## Mean nearest-neighbour distance of FeCl2 (P-3m1) as a function of biaxial strain in the (0001) plane

Problem: at which biaxial strain in the (0001) plane does the mean nearest-neighbour distance of FeCl2 (P-3m1) reach 2.428 Å, within 0.001 Å? Calculations with rev-vdW-DF2 in VASP 6.6.1 answer this. Runs can be carried out at -3, -2, -1 and 0 % and at no other setting.

The search begins at 0 %, where the value is 2.449 Å. The value so far is too high. Since stretching a crystal usually moves its atoms apart, the next run uses -2 %. It gives 2.435 Å.

The linear estimate from the last two runs is about -3.0 %. The next run is at the nearest setting, -3 %, and gives 2.428 Å. With 2.428 Å at -3 %, the condition is fulfilled after three runs.

The table below collects every run described so far, in the sequence in which they were performed.

\begin{tabular}{lr}
\hline
strain (\%) & mean nearest-neighbour distance (Å) \\
\hline
0 & 2.449 \\
-2 & 2.435 \\
-3 & 2.428 \\
\hline
\end{tabular}